We have 14 crystals of three elements. We want one with an effective electron mass of 1.407 mₑ, give or take 0.050 mₑ. Each candidate is calculated in turn with LDA in ABINIT 10.8.3. The crystal structures were relaxed beforehand with PBEsol.

Previous calculations already give one property for each candidate. That property is the band gap. The table shows it.

| candidate | band gap (eV) |
|---|---|
| ZnPbO2 (P4/nmm) | 0.35 |
| Al3AsP2 (P3m1) | 1.24 |
| B4PN3 (P-43m) | 1.64 |
| HfSi5C6 (P3m1) | 1.08 |
| Ga3P2N (Cmc2_1) | 1.52 |
| ScAl3O6 (R3) | 5.09 |
| Hg2IBr (I4mm) | 1.31 |
| LiNbCl6 (R-3) | 2.04 |
| Si2CO6 (C2) | 6.19 |
| TaSbO5 (Amm2) | 1.13 |
| B2CS (R3m) | 0.79 |
| RbInTe2 (I4/mcm) | 0.94 |
| Hf2Si3C5 (P3m1) | 1.15 |
| GaAlAs2 (I-42d) | 1.02 |

Among crystals of three elements, a larger band gap mostly goes with a larger effective electron mass. Earlier results show this. It guides which candidate to try next. The search begins with Al3AsP2, which gives 0.323 mₑ. The result is too low. ScAl3O6 has a larger band gap, namely 5.09 eV. It comes out at 2.430 mₑ. We are above the target. We pick a crystal with a smaller band gap. That is B4PN3, with 1.64 eV, and it gives 0.354 mₑ. Too low. The next choice is LiNbCl6, whose band gap is larger, at 2.04 eV. Its result is 1.419 mₑ. This is the crystal we were looking for. Its result matches the target, 1.407 mₑ.